**Screening crystals that contain nitrogen for a target minimum direct gap**

Which of 12 crystals that contain nitrogen has a minimum direct gap of 1.0 eV, within 0.1 eV? The minimum direct gap is calculated for one candidate at a time, with PW91 in GPAW 26.7.0. Relaxation of the structures was done earlier, with PBE.

The following table lists the candidates with their mean atomic mass, known beforehand.

```
candidate         mean atomic mass (u)
Sc2GaN3 (P-3m1)                     34
YGa4InN6 (Cm)                       47
ScAl2InN4 (I-4)                     34
Al5Ga2BN8 (P3m1)                    25
Li16Ta2N8O (R-3)                    22
YAl2InN4 (Pmm2)                     39
YAlGa4N6 (P3m1)                     40
Hf3N4 (I-43d)                       84
AlInB2N4 (P3m1)                     27
ScAlGa2N4 (Cm)                      33
AlN (wurtzite)                      20
Sc2AlN3 (I4/mmm)                    26
```

Earlier results for crystals that contain nitrogen show a trend. Those with a higher mean atomic mass mostly have a smaller minimum direct gap. We use this to guide the choice.

YGa4InN6 is the first candidate. It gives 1.4 eV. Too high. A crystal with a higher mean atomic mass is next. Hf3N4 has 84 u and gives 1.0 eV. The result is close enough to the target of 1.0 eV. This crystal is the answer, found after two runs.